Zr4HfN5 (R-3m): biaxial strain in the (0001) plane required for a specified density

Target: a density of 8.566 g/cm³ for Zr4HfN5 (R-3m), within 0.020 g/cm³. Setting varied: biaxial strain in the (0001) plane. Each run is calculated with PBE in VASP. The workflow accepts -2, -1, 0, +1 and +2 % as settings and no others.

The initial run is made at 0 % and gives 8.456 g/cm³. −1 % is chosen next because the value is too low and stretching a crystal usually lowers its density. The calculation returns 8.555 g/cm³. The target of 8.566 g/cm³ is met within the tolerance after two runs.